Using PBE in CP2K, we calculate the density of states near the Fermi level of 16 films that contain nitrogen one by one until one reaches 0.31 states/eV per atom within 0.01 states/eV per atom. Earlier calculations give the mean nearest-neighbour distance of each candidate, as the table lists.

```
candidate          crystal structure                    film  mean nearest-neighbour distance (Å)
NbN(10-10)                 NiAs type                  10.3 Å                                 2.17
Mo2N(10-11)                     R-3m                  12.2 Å                                 2.12
Zr3CN2(001)                   I4/mmm                   6.9 Å                                 2.26
Ti2NbN3(010)                    Immm                   4.3 Å                                 2.11
ZrTiN2(110)                   P4/mmm                   4.5 Å                                 2.13
ZrHfN2(110)                   P4/mmm                   9.1 Å                                 2.21
HfN(001)                   rock salt                   9.0 Å                                 2.19
WN(10-10)                  NiAs type                   7.3 Å                                 2.13
Ti2N(110)                   I4_1/amd                   7.3 Å                                 2.01
Zr2InTlC2N2(110)                   –  9 Å, Tl at the surface                                 2.20
TaN(11-20)                   WC type                   7.3 Å                                 2.14
Ta3Mo3C2N4(10-10)                  –   8 Å, C at the surface                                 2.13
TiN(001)                   rock salt                   8.3 Å                                 2.05
HfTiN2(110)                   P4/mmm                   6.5 Å                                 2.14
HfTiCN(110)                   P4/mmm                   4.5 Å                                 2.14
TiMoN2(11-20)                  P-6m2                   8.7 Å                                 2.06
```

The choice follows a trend in earlier results for films that contain nitrogen: a larger mean nearest-neighbour distance usually comes with a lower density of states near the Fermi level.

1. The search starts with Mo2N(10-11) and yields 0.63 states/eV per atom.
2. Since the value lies above the target, we choose a larger mean nearest-neighbour distance and calculate Zr3CN2(001) (2.26 Å), which gives 0.25 states/eV per atom.
3. The result falls short of the target. We therefore pick ZrHfN2(110), whose mean nearest-neighbour distance is smaller at 2.21 Å, and obtain 0.41 states/eV per atom.

After three runs, the search ends without a match. The results so far and the search rule place the mean nearest-neighbour distance of the wanted crystal between 2.21 Å and 2.26 Å, yet none of the untried candidates falls in that range. The closest result belongs to Zr3CN2(001), at 0.25 states/eV per atom.